The aim is to determine the share of Sn replaced by In at which the formation energy of Ag7Au2Sn3 (Amm2) reaches 0.0325 eV/atom to within 0.0030 eV/atom. The question is addressed through calculations with PBEsol in VASP 6.6.1. Runs were possible at 0, 33.3, 66.7 and 100 % only, and the discussion below is confined to these settings.

The first calculation, at 100 %, gives -0.0043 eV/atom.

An extreme setting was chosen for the first run, and the result falls short of the target. Consequently the search is confined to one side of the range. The next run, at 66.7 %, returns 0.0161 eV/atom.

A linear estimate based on the last two runs places the target near 40 %. The closest setting that can be used is 33.3 %, and there the result is 0.0345 eV/atom.

This lies within the tolerance, and the search therefore ends after three runs.